## Progress on finding the share of Na replaced by Cs that gives NaI (rock salt) the wanted lattice parameter a

Our aim was to locate the share of Na replaced by Cs at which NaI (rock salt) has a lattice parameter a of 6.862 Å, allowing a deviation of 0.060 Å, and we did this through a series of PBEsol calculations in Quantum ESPRESSO. The set of settings we were able to run comprises 0, 25, 50, 75 and 100 % and nothing else.

We began at 0 % and obtained 6.409 Å. After the first run, made at an extreme of the range, came out too low, the direction of the search was fixed, and the following run at 25 % produced 6.900 Å. Since this is within the tolerance, the search was complete.